The question addressed was at which share of I replaced by Br the Debye temperature of RbI (rock salt) attains 121.45 K, within 1.00 K. It was answered by PBEsol calculations performed with Quantum ESPRESSO. The accessible settings are restricted to 0, 25, 50, 75 and 100 %, and no runs are possible at any other value.

The search was started at 75 %. The result was 129.38 K. The first value lies above the target. To establish which way to proceed, a second run was carried out at 25 %. The result was 115.64 K.

A linear estimate from the two most recent runs gives about 46 %. Since 50 % is the nearest available setting, it was used. The result was 121.90 K. The tolerance is met, and the search is concluded with three runs in total.